Step by step: choosing the strain along [0001] under uniaxial stress for a wanted volume per atom in MoN (P6_3/mmc)

In this example we wanted to know at which strain along [0001] under uniaxial stress the volume per atom of MoN (P6_3/mmc) reached 9.70 Å³, within 0.01 Å³. We answered this with PET-OMAD-S calculations in UPET. We could only run calculations at -4.5, -3, -1.5 and 0 %, so we limited the search to these settings.

At 0 %, the first calculation gave 9.81 Å³.

We were too high at this stage. Since stretching a crystal usually gives it more volume, we moved to -3 %, on the side that should correct this. That run gave 9.71 Å³.

This met the target of 9.70 Å³ within the tolerance, so we stopped.